Using PET-OMat-S in UPET 0.3.1, I search for the biaxial strain in the (100) plane at which the volume per atom of Fe2MoB4 (Immm) equals 8.38 Å³, within 0.01 Å³. For this question, I am limited to 0, +0.75, +1.5 and +2.25 %.

My first run is at +2.25 %. The result is 8.55 Å³. My result is too high at this point. Since stretching a crystal usually gives it more volume, the next setting should be +0.75 %. It gives 8.38 Å³. This result lies within the tolerance of the target value, so no further run is needed.